To find the biaxial strain in the (010) plane at which the minimum direct gap of NaO (Immm) comes to 2.10 eV, give or take 0.01 eV, I did a series of PBE runs in Quantum ESPRESSO 7.5. Runs are possible at -3.6, -2.4, -1.2 and 0 % and at no other settings.

Starting at 0 %, I get 2.12 eV. The next run uses −1.2 % and gives 2.10 eV. I chose it because the first run, made at the extreme setting, gave a result that was too high, so only settings on one side were left. That is within the tolerance, so the search ends here.